### Tuning the band gap of MgS (rock salt) by pressure

The aim is to find the pressure that brings the band gap of MgS (rock salt) to 2.814 eV within 0.010 eV, using PBE calculations performed in VASP 6.6.1. The available runs are restricted to the settings 0, 2.5, 5 and 10 GPa.

A first calculation at 0 GPa gives 2.750 eV. Because the initial run was made at the extreme setting and its value was too low, the search could continue in one direction only. At 2.5 GPa the value is 2.819 eV. This lies within the tolerance, and the search is complete after two runs.